### Search over strain along [1-100] under uniaxial stress for a target minimum direct gap in Na3Sb (P6_3/mmc)

At what strain along [1-100] under uniaxial stress does the minimum direct gap of Na3Sb (P6_3/mmc) come to 0.38 eV, within 0.01 eV? To answer this, we carried out vdW-DF-cx calculations with SIESTA 5.4.2. Only the settings 0, +1, +2 and +3 % are accessible in these calculations.

Starting at 0 %, we obtain 0.44 eV. Because the first run was made at an extreme setting and its value came out too high, the search can move in one direction only. With +2 %, the result is 0.38 eV. This value is close enough to the target of 0.38 eV, and no further runs are needed.